Which biaxial strain in the (001) plane gives TiO2 (I4_1/amd) a minimum direct gap of 2.44 eV, within 0.01 eV? Calculations with PBEsol in GPAW 26.7.0 will tell us. The runs available to us cover -1.5, -0.75, 0, +0.75 and +1.5 %, and nothing in between.

We start at -1.5 % and get 2.55 eV. Look at where we started: an end of the range, and the value was already too high. Only one direction is left, so we go to -0.75 %, which gives 2.49 eV.

If the change were linear, the target would be at about -0.12 %. Nearest to that is 0 %, and the run there gives 2.44 eV. That is within the tolerance, so we stop.

Putting it all together, this table has each run in sequence, first to last.

| strain (%) | minimum direct gap (eV) |
|---|---|
| -1.5 | 2.55 |
| -0.75 | 2.49 |
| 0 | 2.44 |